Calculations with PBEsol in VASP are used to find which of 14 indium-doped crystals has a substitution energy of 1.3 eV. Candidates are taken one by one, and a deviation of up to 0.1 eV is accepted. Known values of the change in volume per atom, from earlier calculations, are listed for each candidate below.

| candidate | crystal structure | defect | change in volume (%) |
|---|---|---|---|
| Mg2HfSiAs4 | I-4 | In-doped, cell of 32 atoms | 1.7 |
| Al5CuW2 | P4/mmm | In-doped, cell of 32 atoms | 1.4 |
| ZnCdSnO4 | Imma | In-doped, cell of 28 atoms | 0.0 |
| Li3Mg3Ag2 | Amm2 | In-doped, cell of 32 atoms | 0.6 |
| Al3Ga3As4P2 | P3m1 | In-doped, cell of 36 atoms | 1.3 |
| Sc3Al2GaN6 | Cm | In-doped, cell of 24 atoms | 3.9 |
| Ti3Au | Pm-3n | In-doped, cell of 32 atoms | 1.0 |
| HfSiC2 | P3m1 | In-doped, cell of 36 atoms | 2.4 |
| WSiC2 | P3m1 | In-doped, cell of 32 atoms | 1.9 |
| Cr2CdO4 | spinel | In-doped, cell of 28 atoms | 0.5 |
| ZrSiC2 | R3m | In-doped, cell of 28 atoms | 2.8 |
| Mg3Se2S | Imm2 | In-doped, cell of 30 atoms | 1.9 |
| Cd4TeSe2S | P3m1 | In-doped, cell of 32 atoms | 1.2 |
| LiCd5O3F5 | R3m | In-doped, cell of 28 atoms | −0.7 |

Previous results for indium-doped crystals suggest a link: a larger change in volume per atom mostly comes with a higher substitution energy. The choice of candidates follows this.

The search starts with In-doped WSiC2, which gives 1.7 eV. That is too high, so the next candidate has a smaller change in volume per atom: In-doped Al5CuW2, with 1.4 %. It gives 1.3 eV. This is the crystal the search was aiming for.